# Crystals of space group Fm-3m with a target formation energy: a computational search

To identify which of 12 crystals of space group Fm-3m has a formation energy of -2.7398 eV/atom within 0.0400 eV/atom, we compute the formation energy of individual candidates sequentially with PBEsol in VASP.

The mean nearest-neighbour distance of each candidate, known from earlier calculations, is listed below.

| candidate | mean nearest-neighbour distance (Å) |
|---|---|
| Cs2LiMnF6 | 2.2016 |
| BaNb2PbO6 | 2.1951 |
| HfTaIr6 | 2.7589 |
| Cs2TaNbO6 | 2.2185 |
| NaNdTa2O6 | 2.1560 |
| Ba2ZnTeO6 | 2.1544 |
| K3LaBr6 | 3.1619 |
| K2LiMnF6 | 2.1223 |
| Pr2TiNiO6 | 2.0703 |
| Sr2AlBiO6 | 2.1015 |
| Cs2NaBiCl6 | 2.9145 |
| K2NbBiO6 | 2.1694 |

Within crystals of space group Fm-3m, a larger mean nearest-neighbour distance has mostly been found together with a higher formation energy in previous results, and this observation informs which candidate is examined next.

The search starts with Sr2AlBiO6, which gives -2.3519 eV/atom.

The value lies above the target. The next candidate, Pr2TiNiO6, has a smaller mean nearest-neighbour distance of 2.0703 Å and gives -2.7619 eV/atom.

Accordingly, this is the crystal in question, and the search ends here.